**A search for a set longitudinal speed of sound across crystals that contain barium**

Among 13 crystals that contain barium, we look for one whose longitudinal speed of sound equals 4.17 km/s within 0.10 km/s. MACE 0.3.16 calculates the longitudinal speed of sound at the MACE-MPA-0 level for one candidate at a time.

The table below lists the volume per atom of each candidate from earlier calculations.

\begin{tabular}{lrr}
\hline
candidate & structure & volume per atom (Å³) \\
\hline
Ba2RuSnO6 & Fm-3m & 14.22 \\
BaEuO2 & P4/mmm & 19.54 \\
BaZrAl4Au4 & P4mm & 20.74 \\
Ba4Zr5PbO15 & P4/mmm & 15.32 \\
Ba2HfTaO6 & P4/mmm & 14.53 \\
CsBaI3 & Cmcm & 54.98 \\
KBaZrNbO6 & F-43m & 14.43 \\
Ba2ZrHfAg4O8 & P-1 & 18.73 \\
BaSrHfTiO6 & I-4 & 13.57 \\
BaCaHf2O6 & Fm-3m & 14.34 \\
BaSrIrO4 & I4mm & 15.11 \\
BaNaNbSnO6 & F-43m & 13.74 \\
Ba2TaAsO6 & P4/mmm & 14.64 \\
\hline
\end{tabular}

Earlier results for crystals that contain barium show that a larger volume per atom mostly goes with a lower longitudinal speed of sound. This guides the choice of the next candidate.

Starting with BaZrAl4Au4, we obtain 3.50 km/s. To raise the value, we pick a crystal with a smaller volume per atom, Ba4Zr5PbO15 at 15.32 Å³. It gives 6.44 km/s. From the last two results, a linear estimate gives a volume per atom of about 19.50 Å³. The closest candidate left is BaEuO2 (19.54 Å³), which gives 4.45 km/s. After three runs, the search stops with no hit. The rule that guides it points to a volume per atom from 19.54 Å³ to 20.74 Å³, and the remaining candidates all lie outside that window. BaEuO2 comes closest, with 4.45 km/s.